### Finding the share of Sc replaced by Al at which Sc5InN6 (C2/m) reaches a target formation energy

To find the share of Sc replaced by Al that brings the formation energy of Sc5InN6 (C2/m) to -1.027 eV/atom (tolerance 0.040 eV/atom), we ran a series of r2SCAN calculations in GPAW. Only the settings 0, 40, 60, 80 and 100 % are accessible in the present set of runs.

A first calculation at 60 % results in -1.187 eV/atom.

To establish a direction after this too-low value, we calculated at 100 %, obtaining -1.025 eV/atom.

No further settings were tried, as this value falls within the tolerance. The search thus required two runs.